# Finding the biaxial strain in the (0001) plane that gives Hf2CN4 (P-3m1) a chosen minimum direct gap

The question is which biaxial strain in the (0001) plane brings the minimum direct gap of Hf2CN4 (P-3m1) to 2.515 eV, within 0.020 eV. Calculations with LDA in GPAW answer it. Runs are possible only at 0, +1, +2 and +3 %.

At +1 %, the first result is 2.550 eV.
Too high. A probe at +3 % is needed to find the direction. It yields 2.369 eV.
The runs at +1 % and +3 % bracket the target. So +2 %, in between, comes next. It gives 2.452 eV.
The search finds no suitable setting. +1 % and +2 % are adjacent, and 2.515 eV lies between their results. Both miss the tolerance. The best of the two is +1 %, at 2.550 eV. A linear estimate places the target at about +1.4 %.

The runs are collected below. They are listed in the order they were carried out.

```
strain (%)  minimum direct gap (eV)
1                             2.550
3                             2.369
2                             2.452
```